Biaxial strain in the (001) plane needed for a given volume per atom in TaC (rock salt)

Question: at which biaxial strain in the (001) plane does the volume per atom of TaC (rock salt) reach 11.116 Å³, within 0.020 Å³? Calculations with LDA in VASP answer it. Runs are possible only at the following settings: -0.8, 0, +0.8 and +1.6 %.

A first run at 0 % yields 10.828 Å³. The result so far is too low. As stretching a crystal usually gives it more volume, the search moves to +0.8 %, which yields 10.969 Å³. The last two runs give a linear estimate of about +1.63 %. At +1.6 %, the nearest available setting, the result is 11.118 Å³. The target is met at +1.6 % (11.118 Å³) after three runs.